Target: Sommerfeld coefficient of 20.857 mJ/(K²·mol of atoms) ± 0.800 mJ/(K²·mol of atoms) among 11 crystals that contain cobalt. Candidates are calculated one by one with PBEsol+DMFT in w2dynamics 1.1.5 on the bands of Quantum ESPRESSO 7.5. Before the calculations, each structure was relaxed using PBEsol. The calculations assume a paramagnet at 600 K. Each candidate's quasiparticle mass enhancement is already known from earlier calculations, as listed below.

<table>
<tr><th>candidate</th><th>mass enhancement</th></tr>
<tr><td>Co2NiPt (Amm2)</td><td>2.4</td></tr>
<tr><td>Co5Ni4 (I4/mmm)</td><td>2.4</td></tr>
<tr><td>AlCo3Ni4 (P2/m)</td><td>2.2</td></tr>
<tr><td>CoRh (Amm2)</td><td>1.9</td></tr>
<tr><td>CoNi3Ag4 (R3m)</td><td>3.6</td></tr>
<tr><td>AlCoNiIr (Pmmm)</td><td>1.8</td></tr>
<tr><td>CoNi (R-3m)</td><td>2.2</td></tr>
<tr><td>Ti3CoS6 (R-3)</td><td>1.7</td></tr>
<tr><td>Sc2CoPb (P4/mmm)</td><td>1.3</td></tr>
<tr><td>CoW (Pmma)</td><td>1.2</td></tr>
<tr><td>Co3Ni2Pt (I4_1/amd)</td><td>2.7</td></tr>
</table>

Among crystals that contain cobalt, a larger quasiparticle mass enhancement has mostly gone with a larger Sommerfeld coefficient in earlier results. The search uses this to pick candidates.

Run 1, Sc2CoPb: 2.290 mJ/(K²·mol of atoms).

Too low. Co3Ni2Pt, whose quasiparticle mass enhancement is 2.7, is larger in quasiparticle mass enhancement and gives 21.528 mJ/(K²·mol of atoms).

This crystal meets the target within the tolerance. The search stops here.